The aim is to set the pressure so that Si7Ge (Amm2) reaches a lattice parameter b of 7.648 Å, to within 0.007 Å. Calculations with Tersoff in LAMMPS 22 Jul 2025 are used for this. Only a fixed set of settings is allowed: 0, 1.5, 3, 4.5 and 6 GPa.

At 0 GPa, the starting point, the value is 7.721 Å. The result so far is too high. Physics gives a guide here: pressure usually shortens the lattice parameters. Following it, we choose 3 GPa and obtain 7.645 Å.

This meets the target of 7.648 Å. We stop here. To hit 7.648 Å exactly, one would need about 2.88 GPa, by interpolation between the runs.